The question is which share of Zn replaced by Cd brings the lattice parameter a of ZnTe (zinc blende) to 6.120 Å, with a tolerance of 0.003 Å. It is answered with PBEsol calculations in the unnamed plane-wave code. Results can be obtained for 0, 3.7, 6.25 and 12.5 %, and for no setting in between or beyond.

At 3.7 %, the first calculation gives 6.083 Å. A second run at 12.5 % is needed to establish the direction, since the first value is too low. It gives 6.120 Å. This meets the target within the tolerance. The search ends after two runs.